**Search over pressure for the lattice parameter c of BaSrZrTiO6 (Pmmm)**

Target: a lattice parameter c of 5.7026 Å for BaSrZrTiO6 (Pmmm), within 0.0040 Å. Setting varied: pressure. Method: PET-OMat-S in UPET. The data set covers 0, 2, 4, 6 and 8 GPa and no other settings.

First run: at 2 GPa, 5.7571 Å. The value so far is too high. Since pressure usually shortens the lattice parameters, the next run uses 4 GPa. It gives 5.7348 Å. The last two runs give a linear estimate of about 6.9 GPa. The next run is at 6 GPa, the nearest available setting. It gives 5.7137 Å. The last step went the right way but not far enough. The next run is at 8 GPa, further on. It gives 5.6939 Å. The results for 6 GPa and 8 GPa lie on either side of 5.7026 Å. No setting lies between them. Neither result is within the tolerance. The best one is 8 GPa, which gives 5.6939 Å. A straight line gives about 7.1 GPa for the target.